Searching crystals that contain lithium for a chosen product of resistivity and mean free path

This entry searches 10 crystals that contain lithium for a product of resistivity and mean free path of 12.4 ×10⁻¹⁶ Ω m². A deviation of 0.2 ×10⁻¹⁶ Ω m² is accepted. Each candidate is calculated in turn with PBEsol in the unnamed code.

The table below lists one value per candidate. That value is the Fermi velocity, taken from earlier calculations.

| candidate | mean Fermi velocity (×10⁵ m/s) |
|---|---|
| LiInSn (half-Heusler) | 11.308 |
| LiPt (WC type) | 8.698 |
| CaLi (CsCl type) | 5.385 |
| LiGa2 (fluorite) | 12.017 |
| LiAl3 (Cu3Au type) | 11.504 |
| LiTiO2 (P-3m1) | 4.478 |
| BaLi (CsCl type) | 3.964 |
| SrLi (CsCl type) | 4.585 |
| Li3Si (Cu3Au type) | 6.463 |
| LiLu (CsCl type) | 3.187 |

Among crystals that contain lithium, a higher Fermi velocity mostly goes with a smaller product of resistivity and mean free path. This rule comes from earlier results. It is used to pick the next candidate.

The calculation for CaLi comes first. Its product of resistivity and mean free path is 10.9 ×10⁻¹⁶ Ω m². The result falls short. Next comes LiLu, with a lower Fermi velocity of 3.187 ×10⁵ m/s. The calculation gives 13.3 ×10⁻¹⁶ Ω m². The last two results, joined by a straight line, suggest a Fermi velocity of about 4.011 ×10⁵ m/s. Among those left, BaLi (3.964 ×10⁵ m/s) is closest, and it gives 13.0 ×10⁻¹⁶ Ω m². If the last two results are joined by a straight line, the target corresponds to a Fermi velocity of roughly 5.518 ×10⁵ m/s. Among those not yet calculated, SrLi (4.585 ×10⁵ m/s) is nearest, and the result is 12.4 ×10⁻¹⁶ Ω m². This crystal is the one that was looked for.